This search uses r2SCAN in VASP 6.6.1 to calculate the density of 11 crystals that contain hafnium, one at a time, until one comes to 7.82 g/cm³ within 0.20 g/cm³. Already known for all candidates is the mean atomic mass, listed below.

```json
[
  {"candidate": "HfW3O8", "structure": "C222", "mean atomic mass (u)": 71.5},
  {"candidate": "ZrHfTi2N4", "structure": "P2/m", "mean atomic mass (u)": 52.7},
  {"candidate": "SrSc2HfO6", "structure": "P4/mmm", "mean atomic mass (u)": 45.2},
  {"candidate": "Hf2TiNbSe8", "structure": "Cmm2", "mean atomic mass (u)": 94.1},
  {"candidate": "HfSi2SnO8", "structure": "Immm", "mean atomic mass (u)": 40.1},
  {"candidate": "ZrHf2CN", "structure": "R3m", "mean atomic mass (u)": 94.8},
  {"candidate": "Hf3Ti2TaN6", "structure": "C2/m", "mean atomic mass (u)": 74.7},
  {"candidate": "ZrHfTi2O8", "structure": "Imm2", "mean atomic mass (u)": 41.1},
  {"candidate": "HfSi5N8", "structure": "Pm", "mean atomic mass (u)": 30.8},
  {"candidate": "HfSi4Ge4C", "structure": "R3m", "mean atomic mass (u)": 59.3},
  {"candidate": "HfGe2SnO8", "structure": "P2", "mean atomic mass (u)": 47.5}
]
```

Previous results for crystals that contain hafnium point to a simple pattern. Where the mean atomic mass is higher, the density is mostly higher as well, and the search follows that.

For the first candidate, ZrHf2CN, the calculated density is 10.70 g/cm³.

Too high, so the next pick has a lower mean atomic mass. That is HfW3O8, at 71.5 u, and it comes out at 10.42 g/cm³.

That is too high, so a crystal with a lower mean atomic mass is next: HfGe2SnO8, whose mean atomic mass is 47.5 u. It gives 7.45 g/cm³.

Joining the last two results with a straight line suggests a mean atomic mass near 50.5 u. Among those left, ZrHfTi2N4 is nearest with 52.7 u. It comes out at 8.12 g/cm³.

Result: no crystal found. The expected mean atomic mass is somewhere between 47.5 u and 52.7 u, going by the data so far and the rule used to pick candidates. No untried candidate lies in that interval. For reference, the closest value came from ZrHfTi2N4: 8.12 g/cm³.